We want the pressure at which LaIr3 (R-3m) has a lattice parameter c of 25.84 Å, to within 0.03 Å. The runs use PBEsol in Quantum ESPRESSO. The available settings are 0, 4, 8, 12 and 16 GPa. There are no runs at any other setting.

The first run is at 12 GPa and gives 25.98 Å. The value so far is too high. Since pressure usually shortens the lattice parameters, the next setting to try is 16 GPa, on the side that this points to. It gives 25.86 Å. That is close enough to 25.84 Å, within the tolerance, so the search ends after two runs.